Finding the shear strain between [110] and [001] at which ZrN (rock salt) reaches the wanted product of resistivity and mean free path

You want to know what shear strain between [110] and [001] brings the product of resistivity and mean free path of ZrN (rock salt) to 6.593 ×10⁻¹⁶ Ω m², give or take 0.005 ×10⁻¹⁶ Ω m². I find out with PBEsol in SIESTA. The available runs cover 0, +0.75, +1.5 and +2.25 %, with nothing in between.

Starting at 0 %, I get a value of 6.542 ×10⁻¹⁶ Ω m². A value below the target came from the very first run, which used an extreme setting. Only the settings on the opposite side are left, and +1.5 % is tried next, giving 6.593 ×10⁻¹⁶ Ω m². It falls within the tolerance, which ends the search after two runs.